The goal was to find, among 12 crystals that contain indium, a crystal with an effective hole mass of 1.87 mₑ, give or take 0.01 mₑ. Candidates were calculated one by one with r2SCAN+D3(BJ) in VASP 6.6.1.

Below are the candidates together with their band gap, as found in earlier calculations.

| candidate | structure | band gap (eV) |
|---|---|---|
| In2Ge2O7 | Fd-3m | 2.1 |
| In6TeSe2S3 | Cm | 1.0 |
| Ga5InS6 | Cm | 1.9 |
| GaIn7Se8 | Cm | 0.8 |
| GaIn3S4 | Pm | 1.3 |
| NaSrIn3P4 | P-43m | 0.7 |
| GaIn3Se2S2 | P3m1 | 1.1 |
| AlGa2In3Se3S3 | Cm | 1.3 |
| Al5InP6 | C222 | 1.9 |
| In8TeSe6S | Cm | 0.8 |
| In4Se3S | P-6m2 | 0.9 |
| AlIn7Te8 | Cm | 0.7 |

For crystals that contain indium, earlier results suggested that a larger band gap usually meant a larger effective hole mass, so the search followed that lead.

The search began with Ga5InS6, which gave 0.46 mₑ. The result fell short, so a crystal with a larger band gap came next. In2Ge2O7, at 2.1 eV, gave 1.87 mₑ. With that result, the search had found its crystal after two runs.